A bulk modulus of 80 GPa, within 1 GPa, is the target. The 12 candidates are crystals that contain sulfur, and each is calculated individually with PBE+D3(BJ) in the unnamed plane-wave code.

The volume per atom of each candidate is known from earlier calculations. The following table lists these values.

| candidate | volume per atom (Å³) |
|---|---|
| TiSnS4 (P-3m1) | 20.5 |
| TaMoS4 (P-6m2) | 18.1 |
| Nb2W2Se7S (P3m1) | 20.2 |
| IrS2 (CdI2 type) | 16.8 |
| Hf3Se5S (P31m) | 23.9 |
| W2Se3S (P-3m1) | 19.2 |
| Bi2Sb2Te3S3 (C2/m) | 28.9 |
| ZrPtS4 (C2/m) | 20.3 |
| Ge3SeS5 (P3m1) | 19.9 |
| ZrNb2SnS8 (P3m1) | 20.2 |
| SiSnS4 (P-4m2) | 22.9 |
| GeSnSe2S2 (P3m1) | 22.4 |

Within crystals that contain sulfur, earlier results show a trend. Those whose volume per atom is larger mostly have a bulk modulus that is lower. This trend guides which candidate is taken next.

1. Beginning with ZrNb2SnS8, the calculated bulk modulus is 43 GPa.
2. A result that is too low calls for a smaller volume per atom. The candidate IrS2 has 16.8 Å³. It yields 80 GPa.

This value is within the tolerance. The search thus ends after two runs with this crystal.